The aim is to find the share of Cu replaced by Ni at which the volume per atom of CuO (P4_2/mmc) reaches 10.211 Å³, within 0.060 Å³. This is determined with HSE06 calculations in the unnamed plane-wave code. Runs are available at 0, 25, 50, 75 and 100 % and at no intermediate or further settings.

Starting at 0 %, the calculated value is 10.881 Å³. The first run used a setting at one end of the available range, and the result was too high. Only settings on one side are therefore left, and 50 % was run next. It gave 10.252 Å³. Since this is close enough to 10.211 Å³, the search is complete.